### Films with (11-20) faces: locating a crystal with a prescribed electron affinity

Among 10 films with (11-20) faces, the aim was to find one with an electron affinity of 3.90 eV within 0.04 eV. The electron affinity was calculated for one candidate at a time with PBE in GPAW. The geometries used here were taken from earlier relaxations with PBEsol.

The band gap of each candidate, known from earlier calculations, is listed below.

```
candidate,crystal structure,film,band gap (eV)
GaTlAsP(11-20),P3m1,10.2 Å,0.65
NaSnS2(11-20),R-3m,7.7 Å,1.18
Mg2Zn2TeSe3(11-20),–,"8 Å, Te at the surface",2.42
AlGaAsN(11-20),R3m,7.0 Å,0.85
Y2ScAlN4(11-20),–,"8 Å, Al at the surface",1.46
Cd2PI(11-20),P3m1,8.7 Å,1.37
ScInPN(11-20),R3m,7.5 Å,1.31
Al3Ga2B5N10(11-20),–,"7 Å, Ga at the surface",2.02
SiGePbC(11-20),R3m,3.8 Å,0.84
Cd2TeSe(11-20),P3m1,8.9 Å,1.56
```

The choice was guided by earlier results for films with (11-20) faces, in which a larger band gap mostly went with a smaller electron affinity.

The initial candidate, GaTlAsP(11-20), gave an electron affinity of 4.20 eV. The next candidate, AlGaAsN(11-20), was chosen for its larger band gap of 0.85 eV, because the previous value was too high. It gave 3.89 eV. The crystal AlGaAsN(11-20) met the target with 3.89 eV, after two runs.